Finding a crystal with a given maximum gap near the Fermi level among arsenic-doped crystals that contain sulfur

This example searches among 10 arsenic-doped crystals that contain sulfur. The goal is a maximum gap near the Fermi level of 0.23 eV, within 0.04 eV. Each run calculates one candidate with PBE in the unnamed code.

We already know the change in volume per atom of every candidate from earlier calculations. The values are as follows.

```
candidate,crystal structure,defect,change in volume (%)
Zn3Cd3Se2S4,P3m1,"As-doped, cell of 36 atoms",0.670
MgCd4Te4S,Cm,"As-doped, cell of 50 atoms",-0.946
Ga4GeS8,C2/m,"As-doped, cell of 39 atoms",-1.608
Zn3Cd8HgSe10S2,P1,"As-doped, cell of 24 atoms",-0.250
Sb4Te4SeS,P1,"As-doped, cell of 30 atoms",-3.446
NaBiS2,R-3m,"As-doped, cell of 28 atoms",0.734
Mg2Zn3SnSe3S3,P31m,"As-doped, cell of 36 atoms",-0.560
ZnS,wurtzite,"As-doped, cell of 36 atoms",0.839
MgCdS2,P3m1,"As-doped, cell of 36 atoms",0.800
Sc4Se2SO3,C2,"As-doped, cell of 40 atoms",0.046
```

What do earlier results tell us? For arsenic-doped crystals that contain sulfur, the maximum gap near the Fermi level is mostly larger when the change in volume per atom is larger. We pick candidates with this in mind.

We start with As-doped Zn3Cd8HgSe10S2. The result is 0.42 eV.

We are too high. A crystal with a smaller change in volume per atom should help. As-doped MgCd4Te4S has -0.946 % and gives 0.74 eV.

The value for As-doped MgCd4Te4S went away from the target. The change in volume per atom is clearly not the only factor. The search continues. We are too high. A crystal with a smaller change in volume per atom should help. As-doped Ga4GeS8 has -1.608 % and gives 0.24 eV.

This matches the target of 0.23 eV, so this crystal is the answer.